Goal: find among 9 crystals of space group I4/mmm a crystal whose shear modulus is 39.91 GPa, within 3.00 GPa. Each candidate was calculated separately with SevenNet-0+D3(BJ) in SevenNet.

Values of mean nearest-neighbour distance for all candidates were available from earlier calculations:

```
candidate,mean nearest-neighbour distance (Å)
K2NiO2,2.1126
Ba2Hf2S5O,2.5324
Li3Cl2F,2.1316
Th2SeN2,2.5522
Ba4Hf2TiPbO12,2.2258
Ba4Zr2HfPbO12,2.2775
Rb2NiO2,2.1743
Zr2N2O,2.0544
Ca3Ga2Cl2O5,2.2166
```

For crystals of space group I4/mmm, earlier results indicated that the shear modulus is mostly higher where the mean nearest-neighbour distance is larger. The choice was guided by this.

The search began with Rb2NiO2. Its shear modulus was 11.31 GPa. Too low. The next candidate, Ba4Zr2HfPbO12, had a larger mean nearest-neighbour distance of 2.2775 Å and came out at 83.21 GPa. A linear estimate gave about 2.2154 Å for the mean nearest-neighbour distance. The closest candidate left was Ca3Ga2Cl2O5, with 2.2166 Å, and it came out at 37.44 GPa. This crystal met 39.91 GPa, which ended the search after three runs.